At which pressure does the basal-plane phonon-limited resistivity at 300 K of Ti (P6/mmm) reach 48 μΩ cm, within 1 μΩ cm? We answer this with r2SCAN calculations in the unnamed code. We can only run the calculation at the following settings: 0, 4, 8 and 12 GPa.

The starting run at 0 GPa comes out at 58 μΩ cm. The first run used a setting at one end of the range, and its value came out too high. That leaves only settings on one side, so the next run uses 4 GPa, which gives 54 μΩ cm.

We keep going the same way, to 8 GPa, and obtain 48 μΩ cm. This matches the target of 48 μΩ cm within the tolerance, so the search stops after three runs.